**Search over strain along [010] under uniaxial stress for a target uniaxial stress in PbZrO3 (Amm2)**

At which strain along [010] under uniaxial stress does the uniaxial stress of PbZrO3 (Amm2) come to 2.1 GPa, within 0.3 GPa? The question was answered with PET-OMat-S calculations carried out in UPET. Runs are available at -1.5, -0.75, +0.75 and +1.5 % and at no other settings, which means the setting in question can only be one of these.

A first calculation at +1.5 % yields 2.6 GPa. It is known that more stretching needs more tensile stress. With the current value too high, this pointed the search toward -0.75 %, and the run there gave -1.2 GPa. Since the results at -0.75 % and +1.5 % bracket the target, +0.75 %, which lies between them, is tried next. It gives 1.3 GPa. No available setting met the tolerance. The target 2.1 GPa lies between the results for +0.75 % and +1.5 %, which are neighbours among the settings, but neither came close enough. The nearer of the two is +1.5 %, at 2.6 GPa, and a straight line between the two results reaches the target at about +1.21 %.

The table below lists every run described above, in the order in which it was carried out.

| strain (%) | uniaxial stress (GPa) |
|---|---|
| 1.5 | 2.6 |
| -0.75 | -1.2 |
| 0.75 | 1.3 |